The target is a maximum atomic spin moment of 1.593 μB for Co3Ir (Cmmm), to within 0.020 μB. Runs with PBEsol in VASP 6.6.1 at different values of the biaxial strain in the (001) plane are used to locate it. We were able to run the calculations at -3, -1.5, 0, +1.5 and +3 %, and at no other settings.

A first calculation at -3 % gives a value of 1.524 μB. With the first run at the extreme setting and its value too low, there is no room to move outward. The search proceeds with 0 % and obtains 1.740 μB. From a straight line through the latest two values, the target falls at roughly -2.0 %. Running the nearest setting, -1.5 %, gives 1.639 μB. The target of 1.593 μB lies between the results for -3 % and -1.5 %. These are neighbouring settings, and neither is within the tolerance, so the search stops without a match. Of the two, -1.5 % is closer, at 1.639 μB. Drawing a straight line between the results, the target would be reached at about -2.1 %.